### Finding the pressure at which KNa2CuO2 (I4mm) reaches a target density

We sought the pressure at which the density of KNa2CuO2 (I4mm) reaches 3.345 g/cm³, within 0.030 g/cm³, using PET-OMat-S+D3(BJ) calculations in UPET. Within this study, runs can be made at 0, 4, 8 and 12 GPa and at no other setting.

Starting from 12 GPa, we obtain 3.709 g/cm³. At this stage the result was too high. It is known that pressure raises the density, so 8 GPa was chosen next, giving 3.546 g/cm³. Linear estimation from the last two results places the target near 3.1 GPa, so we ran 4 GPa, which yields 3.355 g/cm³. Since this result is within the tolerance, no further runs were needed. In total, the search took three runs.